For SrCeCuO4 (I4mm), the pressure required for a density of 6.783 g/cm³ within 0.030 g/cm³ is located by successive PBE runs in VASP. Calculations are available only at the following settings: 0, 5, 10 and 15 GPa.

At 0 GPa, the initial calculation yields 6.321 g/cm³. The current value is too low. Since pressure raises the density, the next run uses 5 GPa and gives 6.579 g/cm³. A linear fit to the two most recent results places the target near 9.0 GPa. At 10 GPa, the nearest setting available, the result is 6.801 g/cm³. With this result inside the tolerance, the search concludes after three runs.